Search for the uniaxial strain along y that gives Sn (I4_1/amd) a target shortest interatomic distance

At which uniaxial strain along y does Sn (I4_1/amd) have a shortest interatomic distance of 3.038 Å? A deviation of up to 0.002 Å is accepted. The search uses r2SCAN calculations run in the unnamed plane-wave code. The set of accessible settings is limited to -0.83, -0.5, 0 and +4.18 %.

The first run is made at 0 %. It gives 3.049 Å. Status: the value is too high. Known relation: stretching a crystal usually moves its atoms apart. Next setting: -0.5 %. Result: 3.042 Å. A linear estimate from the last two runs gives about -0.79 %. The closest setting available is -0.83 %. The run there gives 3.038 Å. The target of 3.038 Å is met within the tolerance. The search stops here.